At which pressure does AlBP2 (P-4m2) have a band gap of 0.445 eV? A deviation of up to 0.020 eV is accepted. The search uses PBE+D3(BJ) calculations run in VASP. Runs are possible only at the following settings: 0, 5, 10 and 15 GPa.

The first run is made at 0 GPa. It gives 0.610 eV.

Step one took the extreme setting. The value came out too high. This leaves settings on a single side. 10 GPa is chosen next. The result is 0.302 eV.

The last two results define a straight line. It meets the target near 5.4 GPa. The next run is at 5 GPa, the nearest available setting, and gives 0.451 eV.

The target of 0.445 eV is met within the tolerance. The search stops here.